**Picking one of the crystals that contain germanium by its density**

Which of 10 crystals that contain germanium has a density of 5.33 g/cm³, within 0.10 g/cm³? We calculate the density with PBEsol in GPAW, one candidate at a time. The table below gives the known mean atomic mass of each candidate.

| candidate | structure | mean atomic mass (u) |
|---|---|---|
| Zn2Cu4GeSnSe8 | C2 | 75.50 |
| GeH | P4_2/mmc | 36.82 |
| Pt4Si3Ge | Cmc2_1 | 117.15 |
| GeSn7 | P-43m | 112.95 |
| Ge9C | Cm | 66.57 |
| VGe2 | P6_222 | 65.40 |
| GeSn2C3 | C2/m | 57.68 |
| SiGe2 | I-4m2 | 57.78 |
| SrZrZn6Ge3 | P-6 | 71.73 |
| SiGe2C | R3m | 46.34 |

We can lean on earlier results for crystals that contain germanium. In those, crystals with a higher mean atomic mass mostly had a higher density. The choice follows this trend.

1. The first candidate is VGe2. Its density comes out as 7.60 g/cm³.
2. Too high. The next candidate should have a lower mean atomic mass. We choose GeH, whose mean atomic mass is 36.82 u, and get 5.27 g/cm³.

The search is over after two runs: this crystal is the one we were looking for.